# Finding the biaxial strain in the (0001) plane that gives Al5GaN6 (P31m) a chosen effective hole mass

The task is to find the biaxial strain in the (0001) plane that brings the effective hole mass of Al5GaN6 (P31m) to 0.626 mₑ, within 0.003 mₑ. Each run is a PBEsol calculation in Quantum ESPRESSO 7.5. Runs are available only at -0.8, 0, +0.8 and +1.6 %.

At 0 %, the first run yields 0.636 mₑ. We are above the target. To learn the direction, a second run is needed. At -0.8 % it gives 0.712 mₑ. The last step went the wrong way. So the next run is at +0.8 %, on the other side. It gives 0.627 mₑ. This falls within the tolerance. No further runs are needed.